Candidates: 9 crystals that contain nitrogen. Wanted: a band gap of 0.739 eV, allowing 0.070 eV. Each is calculated in turn with r2SCAN in the unnamed plane-wave code. Known mean atomic mass for all candidates:

```
candidate,mean atomic mass (u)
TaWN2 (Pmm2),98.2
Sc3Al2N5 (I4/mmm),25.9
YSc8AlGa2N12 (C2/m),32.6
Nb2MoN3 (P-6m2),54.0
ZrVN2 (Pmm2),42.5
MgTiN2 (P3m1),25.0
Zr4Al2CN (P-3m1),55.6
AlGaSb4N6 (Cm),55.6
HC2N3 (Cmc2_1),11.2
```

For crystals that contain nitrogen, a higher mean atomic mass has mostly gone with a smaller band gap in earlier results. This guides the choice here.

Began with Zr4Al2CN and got 0.000 eV. Going to a lower mean atomic mass because the value is too low: ZrVN2, mean atomic mass 42.5 u, result 0.000 eV. Too low, so next a crystal with a lower mean atomic mass: YSc8AlGa2N12 (mean atomic mass 32.6 u), which gives 0.747 eV. This is the crystal sought (target 0.739 eV). Search stopped after three runs.